We searched for the biaxial strain in the (0001) plane at which the mean nearest-neighbour distance of HfSnO3 (R-3) equals 2.0975 Å to within 0.0020 Å. All runs used r2SCAN+rVV10 as implemented in VASP 6.6.1. No setting other than -3, -1.5, 0, +1.5 and +3 % is accessible to the calculations.

A first calculation at -1.5 % yielded 2.0749 Å. So far the result is too low. It is known that stretching a crystal usually moves its atoms apart. The search therefore moves to 0 %. There the value is 2.0863 Å. From the last two runs, a linear estimate puts the target at about +1.5 %. The run at the nearest setting, +1.5 %, yielded 2.0982 Å. This meets the tolerance. In total, the search required three runs.